Find the share of Se replaced by S for which the band gap of GeSnSe4 (single layer) is 0.75 eV, to within 0.01 eV. The band gap comes from HSE03 calculations in VASP. The crystal structures were relaxed beforehand with PBEsol, a different method from the one used here. The available settings are 0, 25, 62.5, 87.5 and 100 %. There are no runs at any other setting.

Starting point: 62.5 %, which gives 1.10 eV. 25 % next, since the result is too high and a single run shows no direction. It gives 0.74 eV. This lies within the tolerance of the target, and the search is done.